We look for the biaxial strain in the (0001) plane that brings the density of Ge3Sn (P-3m1) to 5.22 g/cm³, within 0.02 g/cm³, using GFN1-xTB calculations in tblite 0.8.0. We can compute the crystal only at 0, +1.5, +3 and +4.5 %.

The search opens at +4.5 % with a result of 5.00 g/cm³. The current value is too low. It is known that stretching a crystal usually lowers its density, so the search shifts to +1.5 % and finds 5.21 g/cm³. That meets the target of 5.22 g/cm³ within the tolerance, so no further runs are needed.